The target is a formation energy of −0.47 eV/atom, within 0.09 eV/atom. The candidates are 8 crystals of space group Imma. One candidate at a time is calculated with PBEsol in CP2K. The table below lists one value per candidate. That value is the volume per atom, taken from earlier calculations.

```
candidate	volume per atom (Å³)
HfSnSe4	26.36
CaTa2SnO7	13.20
TiSnSe4	24.93
LiSbTe2	28.20
LaAlO3	10.96
ZrSnSe4	26.59
HfSnTe4	32.25
HfSnS4	22.97
```

Among crystals of space group Imma, a larger volume per atom mostly goes with a higher formation energy. This rule comes from earlier results. It is used to pick the next candidate.

First, HfSnSe4 is calculated. It gives −0.77 eV/atom.

A result that is too low calls for a larger volume per atom. The candidate LiSbTe2 has 28.20 Å³. It yields −0.43 eV/atom.

With this result the search is complete after two runs. This crystal is the answer.